We look for the biaxial strain in the (110) plane that brings the band gap of KLiSe (P4/nmm) to 2.32 eV, to within 0.01 eV, with LDA calculations run in PySCF. The calculations use structures relaxed previously with PBEsol. Only -0.75, 0, +0.75 and +1.5 % are available as settings for the runs.

We start at 0 % and obtain 2.40 eV. The result is above the target, and the direction to move is not yet known. A run at +0.75 % gives 2.34 eV. The value moved toward the target without reaching it. Going further, to +1.5 %, gives 2.28 eV. Result: no suitable setting. The target 2.32 eV falls between the results of the adjacent settings +0.75 % and +1.5 %, both outside the tolerance. Best is +0.75 %, with 2.34 eV, and a linear estimate gives about +1.00 %.